# A target electron affinity among films that contain tellurium

Which of 11 films that contain tellurium has an electron affinity of 2.8 eV, within 0.1 eV? Calculations with WC in SIESTA, one candidate at a time, can find out. The structures themselves come from an earlier relaxation with PBE.

Each candidate's band gap has been calculated before, and the values are listed below.

| candidate | crystal structure | film | band gap (eV) |
|---|---|---|---|
| Ge2SnTe2S(010) | Cm | 4.2 Å | 1.0 |
| MgCd4TeS4(100) | I-4m2 | 6.4 Å | 1.2 |
| MgCd2Te2Se(11-20) | P3m1 | 4.5 Å | 2.5 |
| K2SiPbTe4(010) | C2/m | 4.2 Å | 1.7 |
| Cd3Hg2Te4Se(100) | I-4m2 | 9.3 Å | 1.1 |
| HgTe(10-10) | P3_221 | 17.8 Å | 0.9 |
| ZnCdTe2(11-20) | P3m1 | 6.8 Å | 2.1 |
| AgSnTeSe(11-20) | R3m | 8.4 Å | 0.2 |
| HfReTe2S2(110) | Imm2 | 10.5 Å | 0.2 |
| Zn5Te3Se2(11-20) | R3m | 4.3 Å | 2.7 |
| MgZnCdTe3(11-20) | P3m1 | 4.5 Å | 2.6 |

Among films that contain tellurium, a larger band gap has mostly gone together with a smaller electron affinity in earlier results, and that pattern guides the search. First up is HgTe(10-10), with a result of 3.9 eV. Since the value is above the target, MgCd2Te2Se(11-20) follows, its band gap of 2.5 eV being larger. It returns 3.3 eV. Too high, then. Next is Zn5Te3Se2(11-20), whose band gap of 2.7 eV is larger, and it yields 2.9 eV. This is the crystal the search was looking for, found after three runs.